Finding a suitable volume per atom among crystals that contain indium

We have 11 crystals that contain indium and want one with a volume per atom of 21.46 Å³, within 0.50 Å³. The volume per atom is calculated for one candidate at a time, with r2SCAN using VASP 6.6.1. The following table lists the candidates together with their mean atomic mass, which is already known.

```
candidate	structure	mean atomic mass (u)
Al3In3Sb2N4	P3m1	60.4
Mg6InCd	P-6m2	46.6
AlInAg2Te4	I-4	108.5
Al2InSbAs2	I-4m2	73.4
Ga4In3TlC6	Pm	64.3
Al3InO6	C2/m	29.2
In2SbP	P4/mmm	95.6
InAuBi	P4/nmm	173.6
In2Cu3Ge	Amm2	82.2
Be4InAu3	R3	92.7
ZnIn2S4	I-42m	60.5
```

The choice is guided by earlier results for crystals that contain indium. In these, a higher mean atomic mass mostly comes with a larger volume per atom.

1. We begin with In2SbP. Its volume per atom comes out as 24.75 Å³.
2. This is too high, so a crystal with a lower mean atomic mass comes next: Al2InSbAs2, with 73.4 u. It gives 26.82 Å³.
3. With Al2InSbAs2, the value moved away from the target rather than towards it. The mean atomic mass alone does not decide the outcome, so the search goes on. Since the result is too high, we turn to Mg6InCd, which has a lower mean atomic mass (46.6 u). It gives 21.67 Å³.

Since the result lies within the tolerance of the target, this is the crystal we were searching for.